For Si5GeC2 (Pmm2), runs with PET-OMAD-S in UPET were used to locate the biaxial strain in the (001) plane that gives a volume per atom of 14.69 Å³ ± 0.01 Å³. Calculations are available only at the following settings: -0.5, 0, +0.5 and +1 %.

The first run, at 0 %, gives 14.75 Å³. As stretching a crystal usually gives it more volume, and the value obtained so far was too high, the search continued with −0.5 %. The result was 14.69 Å³. The search is complete. The setting −0.5 % gives 14.69 Å³, within the tolerance.